This search targets a Debye temperature of 803.5 K (within 1.0 K) for GaAl3N4 (I-42m), varying the biaxial strain in the (100) plane. All runs use PBEsol in Quantum ESPRESSO. Runs can be performed at -4.5, -3, -1.5 and 0 %, but not at any intermediate setting.

The first calculation, at 0 %, yields 806.7 K. Starting from an extreme setting, the first result came out too high. This leaves the settings on one side only, and the next run, with -1.5 %, yields 803.6 K. The result falls within the tolerance, and no further runs are needed.